Among 8 crystals with the rock-salt structure that contain tin, one with an elastic constant C11 of 169.37 GPa, within 2.00 GPa, is sought. The elastic constant C11 is calculated for one candidate at a time at the PET-OMAD-S level with UPET 0.3.1.

The following table lists the candidates together with their mean nearest-neighbour distance, taken from earlier calculations.

| candidate | mean nearest-neighbour distance (Å) |
|---|---|
| SnP | 2.7553 |
| SnTe | 3.1403 |
| SnC | 2.3710 |
| SnAs | 2.8553 |
| SiSn | 2.7873 |
| SnPb | 3.1153 |
| SnSe | 2.9732 |
| SnSb | 3.0411 |

The choice of candidates is guided by earlier results for crystals with the rock-salt structure that contain tin, in which those with a larger mean nearest-neighbour distance mostly show a lower elastic constant C11.

For SnSe, chosen as the starting candidate, the elastic constant C11 is found to be 137.38 GPa.

The result lies below the target, and the next candidate is therefore SiSn, whose mean nearest-neighbour distance is smaller at 2.7873 Å. A value of 170.54 GPa is obtained.

The target of 169.37 GPa is thus met by this crystal, and no further candidates were examined.